The question is which biaxial strain in the (001) plane gives Ta5NbSb2 (P-4m2) a density of 13.73 g/cm³, within 0.04 g/cm³. It was answered by calculations with LAK in VASP 6.6.1. Calculations are available only at the following settings: -2, -1, 0, +1 and +2 %.

The first run, at 0 %, gives 13.52 g/cm³. The value so far is too low. Since stretching a crystal usually lowers its density, the next setting to try is -2 %, which gives 13.92 g/cm³. From the last two runs, a linear estimate places the target at about -1.1 %. At -1 %, the closest available setting, the result is 13.72 g/cm³. The run at -1 % gives 13.72 g/cm³, which lies within tolerance of the target, so the search stops after three runs.